## Selecting among crystals of space group Amm2 that contain carbon by their density of states near the Fermi level

We searched 9 crystals of space group Amm2 that contain carbon for a density of states near the Fermi level of 0.52 states/eV per atom (within 0.01 states/eV per atom). The density of states near the Fermi level of each candidate was computed in turn with LDA in VASP. Below, the candidates are listed together with their known mean atomic mass.

<table>
<tr><th>candidate</th><th>mean atomic mass (u)</th></tr>
<tr><td>Ta2VCN2</td><td>75.48</td></tr>
<tr><td>FeCuBC</td><td>35.55</td></tr>
<tr><td>CuRuBC</td><td>46.86</td></tr>
<tr><td>CoCuBC</td><td>36.33</td></tr>
<tr><td>NiCuBC</td><td>36.27</td></tr>
<tr><td>Ta2MoCN2</td><td>82.98</td></tr>
<tr><td>Ta2NbCN2</td><td>82.47</td></tr>
<tr><td>TiTa2CN2</td><td>74.97</td></tr>
<tr><td>Ta2WCN2</td><td>97.63</td></tr>
</table>

Earlier work on crystals of space group Amm2 that contain carbon shows that their mean atomic mass and density of states near the Fermi level mostly move in opposite directions: a higher mean atomic mass tends to mean a lower density of states near the Fermi level. This informs our choice.

We begin with Ta2WCN2, whose density of states near the Fermi level comes out at 0.14 states/eV per atom.

Being below the target, this calls for a candidate with a lower mean atomic mass. CuRuBC, at 46.86 u, gives 0.44 states/eV per atom.

The result falls short of the target, which points to a lower mean atomic mass. We therefore take FeCuBC (35.55 u) and obtain 0.62 states/eV per atom.

Following a straight line through the previous two results, the target lies at a mean atomic mass of about 41.83 u. We therefore take CoCuBC, whose mean atomic mass of 36.33 u is closest among the rest, and obtain 0.52 states/eV per atom.

The result falls within the tolerance, so this is the crystal the search was after.